For B (R-3m), the biaxial strain in the (0001) plane is sought that gives a c-axis lattice thermal conductivity at 300 K of 177.7 W/(m K) to within 0.6 W/(m K). Each setting is evaluated with PET-OMat-S in UPET 0.3.1. Because the runs were restricted to -3, -2, -1 and 0 %, intermediate settings are not considered here.

Starting at 0 %, the calculation returns 168.2 W/(m K).

Because the opening run at the extreme end of the range already produced a value below the target, the search could move in one direction only. At -1 % the result was 170.4 W/(m K).

The last step moved in the right direction but not far enough. A run further on, at -2 %, gives 175.8 W/(m K).

Since the last step did not go far enough, the setting is moved further in the same direction, to -3 %, where the result is 178.8 W/(m K).

The target 177.7 W/(m K) falls between the results for -3 % and -2 %, which are adjacent settings. Both miss the tolerance. Closest: -3 %, at 178.8 W/(m K). A straight line between the two results crosses the target near -2.6 %.